For NaScHf2O6 (Pmm2), the aim was to find the pressure at which the band gap reaches 3.201 eV, to within 0.008 eV. The calculations were made with PBE in GPAW 26.7.0. All structures had first been relaxed with PBEsol, and the calculations were made on those. Runs are possible only at the following settings: 0, 1.5, 3 and 4.5 GPa.

I began at 0 GPa, which gave 3.048 eV. 1.5 GPa was tried next, because the first run, made at the end of the range of settings, gave a value that was too low and left candidates on one side only. It gave 3.099 eV. A linear estimate from the last two runs places the target at about 4.5 GPa. I ran the nearest available setting, 4.5 GPa, and obtained 3.199 eV. As this is within the tolerance, no further runs were needed. The search took three runs in total.

The following table summarises each run in turn, from first to last.

| pressure (GPa) | band gap (eV) |
|---|---|
| 0 | 3.048 |
| 1.5 | 3.099 |
| 4.5 | 3.199 |